The question is at which shear strain between [001] and [100] the band gap of ZrHf3O8 (Cmmm) reaches 3.678 eV, within 0.004 eV. Calculations with PBE in VASP answer it. Calculations are available only at 0, +1.8, +3.6 and +5.4 %, so the answer must be chosen from these settings.

A first calculation at 0 % yields 3.716 eV.

A value above the target at the extreme first setting leaves only the settings on one side. Of these, +3.6 % comes next and yields 3.678 eV. The target of 3.678 eV is thereby reached within the tolerance, after two runs in total.